### Locating a desired maximum zone-centre phonon frequency without LO shift among crystals that contain hafnium

This search covered 14 crystals that contain hafnium and sought a maximum zone-centre phonon frequency without LO shift of 314.0 cm⁻¹, within 20.0 cm⁻¹. Each candidate was calculated individually with PET-OMAD-S using UPET 0.3.1.

The volume per atom of each candidate, known from earlier calculations, is listed below.

| candidate | structure | volume per atom (Å³) |
|---|---|---|
| Ba2HfO4 | I4/mmm | 16.4 |
| Hf2TiMoN4 | R3m | 10.5 |
| HfTaC2 | P-6m2 | 11.5 |
| Hf3VC2N2 | R3m | 11.0 |
| HfAlRu3N3 | P-6m2 | 11.5 |
| Hf2W3N5 | R-3m | 10.5 |
| HfInIrRu | F-43m | 16.4 |
| HfNbSiGe | Pmm2 | 17.0 |
| Cs2HfI6 | Fm-3m | 42.2 |
| ZrHf2MoSi8 | C222 | 15.2 |
| CaHfAu2Sn4 | P4/mmm | 21.6 |
| Sr2ZrHfN4 | C2/m | 14.1 |
| BaHfInSi2 | Cmmm | 23.4 |
| Hf2SN | P4/mmm | 14.1 |

Candidates were chosen according to earlier findings for crystals that contain hafnium, in which a larger volume per atom mostly accompanied a lower maximum zone-centre phonon frequency without LO shift. First, 441.7 cm⁻¹ was obtained for Hf2SN. The result exceeded the target, so a candidate with a larger volume per atom was calculated next. For CaHfAu2Sn4, with 21.6 Å³, the result was 215.4 cm⁻¹. The last two results, joined by a straight line, pointed to a volume per atom of about 18.3 Å³. Among those left, HfNbSiGe was closest at 17.0 Å³, and it gave 392.2 cm⁻¹. The interval from 17.0 Å³ to 21.6 Å³ in volume per atom was indicated by the results and the search rule as the location of the wanted crystal. No untried candidate lay within it, so the search was closed. The closest computed value was that of HfNbSiGe, 392.2 cm⁻¹.